# Finding the pressure at which GaCo (CsCl type) reaches a wanted Fermi velocity

This search targets a Fermi velocity of 2.80 ×10⁵ m/s (within 0.01 ×10⁵ m/s) for GaCo (CsCl type), varying the pressure. All runs use LDA in CP2K. Runs can be performed at 0, 5, 10, 15 and 20 GPa, but not at any intermediate setting.

We start at 0 GPa, which gives 2.69 ×10⁵ m/s. The first run used an end setting of the range and gave a value that is too low, so only settings on one side remain. We therefore continue with 5 GPa, which gives 2.75 ×10⁵ m/s. Fitting a straight line to the last two runs gives about 9.2 GPa. Running at 10 GPa, the nearest setting, yields 2.80 ×10⁵ m/s. That result meets the target of 2.80 ×10⁵ m/s within the tolerance, and we stop after three runs.